**Reaching a target minimum direct gap in MgO (Pm-3n) through the biaxial strain in the (001) plane**

The task is to find the biaxial strain in the (001) plane that gives MgO (Pm-3n) a minimum direct gap of 2.80 eV within 0.01 eV. Each run is a PBEsol calculation in GPAW. The crystal structures were relaxed with PBE beforehand, and these calculations use those geometries. Runs are restricted to the following settings: -3, -2, -1 and 0 %.

A first calculation at 0 % returns 2.83 eV.
The opening run was at the limit of the settings and gave too high a value. All other settings are therefore on the same side, and -1 % came next. It returned 2.79 eV.
The value is acceptably close to 2.80 eV, so no further runs are needed.